At which biaxial strain in the (001) plane does the mean nearest-neighbour distance of TiRh (P4/mmm) reach 2.6973 Å, within 0.0006 Å? CHGNet 0.3.0 calculations in the chgnet package answer this. No setting other than -2, -1, 0, +1 and +2 % can be run.

Starting at 0 %, the value is 2.7046 Å.

This is too high, and a single run does not show which way to go. A second run at +2 % gives 2.6970 Å. The value falls within the tolerance, and no further runs are needed.